We want the pressure at which the minimum direct gap of CaCd2P2 (P-3m1) reaches 1.09 eV, within 0.01 eV. PBE calculations in Quantum ESPRESSO 7.5 answer this. Our data set gives results at 0, 1.5, 3 and 6 GPa only.

At 0 GPa the calculation gives 0.81 eV.

With the first run placed at the extreme end of the range and its result too low, the search could only move in one direction. 1.5 GPa was therefore tried next, giving 0.90 eV.

Fit a straight line to the last two points. It predicts the target at about 4.7 GPa. At 6 GPa, the nearest setting, we obtain 1.09 eV.

The result is within the tolerance, so no further run is needed.